We look for the pressure at which the lattice parameter a of NaLaTi2O6 (P4/mmm) reaches 3.8469 Å within 0.0030 Å, and answer this with SevenNet-0 calculations in SevenNet 0.13.0. The available settings are 0, 2.5, 5, 7.5 and 10 GPa, and no others.

We start at 0 GPa and obtain 3.9000 Å.

The current result is too high. It is known that pressure usually shortens the lattice parameters. The search accordingly steps to 2.5 GPa, where the value becomes 3.8813 Å.

A straight line through the two latest results crosses the target near 7.1 GPa. We therefore calculate at 7.5 GPa, the nearest setting, and get 3.8476 Å.

With this value inside the tolerance, no further run is needed.